### A numerical search through films with (110) faces for a wanted electron affinity

Using VASP 6.6.1 with PBE, I determine which of 12 films with (110) faces has an electron affinity of 3.23 eV, to within 0.10 eV, by calculating one candidate after another. All structures used here had first been relaxed with PBEsol.

Before starting, I collect the known band gap of each candidate from earlier calculations in a table.

| candidate | crystal structure | film | band gap (eV) |
|---|---|---|---|
| KF(110) | – | 11 Å, K at the surface | 4.68 |
| Mg5Zn2O7(110) | – | 10 Å, Zn at the surface | 1.25 |
| Sn(110) | diamond | 9.2 Å, H-capped | 0.61 |
| CdS(110) | zinc blende | 10.3 Å | 1.64 |
| NaLiCl2(110) | P4/mmm | 5.4 Å | 5.41 |
| ScAlGaN3(110) | I4mm | 6.5 Å | 1.48 |
| InSb(110) | zinc blende | 9.2 Å | 0.73 |
| SrZnTe2(110) | – | 9 Å, Zn at the surface | 0.20 |
| ZrGeTe4(110) | Cmc2_1 | 11.5 Å | 0.50 |
| ZnS(110) | zinc blende | 13.3 Å | 2.42 |
| GaInP2(110) | I-42d | 4.0 Å | 1.80 |
| GaP(110) | zinc blende | 13.5 Å | 0.94 |

Guide for the search: among films with (110) faces, earlier results show that a larger band gap mostly comes with a smaller electron affinity. The first candidate is KF(110), which gives 0.90 eV. Since the result falls short of the target, I choose CdS(110), with a smaller band gap of 1.64 eV. It yields 4.28 eV. The linear estimate points to a band gap of about 2.58 eV. I take ZnS(110), whose band gap of 2.42 eV is nearest among the remaining ones, and get 3.59 eV. After three runs I end the search here. By the results so far and the rule I followed, the band gap of the wanted crystal should lie between 2.42 eV and 4.68 eV. None of the remaining candidates has a value in that range. The nearest I came was 3.59 eV, for ZnS(110).